# Candidates among crystals that contain gallium for a required formation energy

For 9 crystals that contain gallium, the formation energy is computed one by one with LDA using CP2K, until a value of -0.263 eV/atom within 0.050 eV/atom is found. Each candidate is listed with its mean atomic mass, which is known beforehand.

| candidate | mean atomic mass (u) |
|---|---|
| Ga3AsN2 (Cmc2_1) | 52 |
| Al3Ga4N7 (R3m) | 33 |
| AlGa2InP4 (P-42m) | 51 |
| Ga4SbAs3 (P3m1) | 78 |
| GaInSb2 (Ima2) | 107 |
| Al2GaP3 (Imm2) | 36 |
| Ga2B2SbN3 (Pmm2) | 41 |
| Sc2GaInO6 (R-3) | 37 |
| GaInSbN (Pmm2) | 80 |

Among crystals that contain gallium, those with a higher mean atomic mass have mostly been found to have a higher formation energy as well. The choice is guided accordingly.

The first candidate is Al3Ga4N7, and its formation energy comes out as -1.210 eV/atom.

The value falls short of the target. Next, Ga3AsN2 is chosen for its higher mean atomic mass (52 u), and -0.487 eV/atom is obtained.

As the value lies below the target, Ga4SbAs3 is selected, having a higher mean atomic mass of 78 u. It gives -0.248 eV/atom.

The search is ended here, since this crystal is the one sought. It was found after three runs.